**Searching crystals with the rock-salt structure for a target mean nearest-neighbour distance**

Among 10 crystals with the rock-salt structure, I looked for one with a mean nearest-neighbour distance of 2.70 Å, within 0.03 Å. I calculated the mean nearest-neighbour distance with SCAN in VASP 6.6.1, one candidate at a time. Each candidate is listed below with its mean atomic mass, known in advance.

| candidate | mean atomic mass (u) |
|---|---|
| LaO | 77.5 |
| NaBr | 51.4 |
| PbSe | 143.1 |
| CaSe | 59.5 |
| CaS | 36.1 |
| LiBr | 43.4 |
| CaTe | 83.8 |
| VN | 32.5 |
| GeS | 52.3 |
| CaO | 28.0 |

I chose candidates using a trend from earlier results for crystals with the rock-salt structure. Within this group, a higher mean atomic mass is mostly accompanied by a larger mean nearest-neighbour distance.

The search began with CaO, which gave a mean nearest-neighbour distance of 2.40 Å. The value lies below the target, so I went on to CaSe, whose mean atomic mass is higher (59.5 u). It gave 2.97 Å. Following a straight line through the last two results leads to a mean atomic mass of about 44.6 u. I ran LiBr, the nearest remaining candidate at 43.4 u, and obtained 2.72 Å. Since this result is within the tolerance, I stopped here. This is the crystal the search was for.